We wish to identify which of 8 films that contain sodium comes within 0.08 eV of an electron affinity of 3.14 eV. Each candidate is calculated separately in VASP 6.6.1 with r2SCAN. All structures had been relaxed beforehand, using PBEsol. Earlier calculations have already given the band gap of every candidate. These values are collected in the following table.

| candidate | crystal structure | film | band gap (eV) |
|---|---|---|---|
| NaYSO(11-20) | P3m1 | 8.5 Å | 3.3 |
| NaPN2(110) | I-42d | 7.0 Å | 3.3 |
| NaF(110) | rock salt | 16.4 Å | 5.8 |
| NaCo2AgO4(010) | C2/m | 7.2 Å | 0.3 |
| NaLi9O5(311) | – | 14 Å, Na at the surface | 1.8 |
| KNaI2(11-20) | R-3m | 9.4 Å | 4.2 |
| NaHO(010) | P2_1/m | 5.1 Å | 3.1 |
| NaCoO2(11-20) | R-3m | 8.7 Å | 0.5 |

It helps to know a trend seen in earlier results for films that contain sodium: a larger band gap usually comes with a smaller electron affinity. We rely on this trend when picking candidates.

Our starting candidate is NaHO(010), whose electron affinity is found to be 1.35 eV. The result falls short of the target. Following the rule of thumb, we move to a smaller band gap and calculate NaCo2AgO4(010), whose band gap is 0.3 eV. The result is 3.61 eV. Assuming a straight line through the two most recent points, the target should correspond to a band gap of about 0.9 eV. We therefore calculate NaCoO2(11-20), whose band gap of 0.5 eV is closest, and obtain 3.13 eV. Since the value lies within the tolerance, this is the crystal we set out to find. In total the search required three runs.